A maximum atomic spin moment of 0.952 μB, within 0.050 μB, was sought for MnSi (P2_13) by varying the share of Si replaced by Ge. All runs were performed with PBEsol in the unnamed plane-wave code. Runs are restricted to the settings 0, 25, 50, 75 and 100 %.

The calculation at 25 %, the first of the series, gave 1.066 μB. The result exceeds the target. Since one run cannot indicate the direction, a further run was made at 0 %, which yielded 0.940 μB. With this, the target was reached to within the tolerance after two runs in total.